Tuning Cd2SiGeP4 (I-4) to a set volume per atom through the share of P replaced by As

Search for Cd2SiGeP4 (I-4): at what share of P replaced by As is the volume per atom equal to 23.872 Å³, within 0.100 Å³? Each run is an r2SCAN calculation in the unnamed plane-wave code. Runs are available only at 0, 25, 50, 75 and 100 %.

At 50 %, the first run gives 23.171 Å³. The result is too low. One point does not give a direction. So the next run is at 25 %, giving 22.492 Å³. A straight line through the last two runs reaches the target at about 76 %. The nearest setting available is 75 %. It gives 23.870 Å³. This meets the target of 23.872 Å³. No further runs.